# Screening of crystals of space group R3m for a chosen density

Using VASP with PBEsol, the density was computed candidate by candidate to find which of 12 crystals of space group R3m comes to 8.505 g/cm³ within 0.200 g/cm³. For each candidate, the known mean atomic mass is given in the following table.

| candidate | mean atomic mass (u) |
|---|---|
| Lu2GaPt8Sb | 175.17 |
| MgZn3Se4 | 67.04 |
| Ga2SbAs | 84.03 |
| Mg5Te4S | 66.40 |
| CaMg2P2O8 | 21.43 |
| Sc2Hf3C4N | 68.74 |
| MgGa2O4 | 32.54 |
| In7As3P4 | 82.31 |
| NiTe | 93.15 |
| HfNb2CrC4 | 58.04 |
| CoCu2Ag3Sn2 | 93.38 |
| AlGa2In2As5 | 77.07 |

Since, for crystals of space group R3m, a higher mean atomic mass has mostly been found together with a higher density, this trend served as a guide for the choice.

Calculation starts with Mg5Te4S, which gives 3.555 g/cm³. Since the value is below the target, the next choice is CoCu2Ag3Sn2, whose mean atomic mass is higher at 93.38 u. The result is 9.721 g/cm³. A linear estimate from the last two results places the target near a mean atomic mass of 88.06 u, so Ga2SbAs, at 84.03 u the closest among those left, is calculated next. It yields 5.440 g/cm³. A straight line through the last two results puts the target at a mean atomic mass of about 90.72 u. Of the remaining candidates, NiTe comes nearest (93.15 u) and gives 8.368 g/cm³. Because this result lies within the tolerance, this crystal is the one sought, identified after four runs.